At what pressure does HgO (C2/c) have a lattice parameter c of 6.444 Å, within 0.010 Å? rVV10 runs in the unnamed plane-wave code are used to find out. At 0, 1.5, 3, 4.5 and 6 GPa a run is possible, and at no other setting.

The first run, at 0 GPa, gives 6.680 Å.

Current value: too high. It is known that pressure usually shortens the lattice parameters. Accordingly, 1.5 GPa comes next and gives 6.585 Å.

That step moved toward the target, not far enough. A run at 3 GPa yields 6.508 Å.

The last two results, joined by a straight line, point to about 4.2 GPa. At 4.5 GPa, the closest setting, the value is 6.443 Å.

This lies within the tolerance. Done in four runs.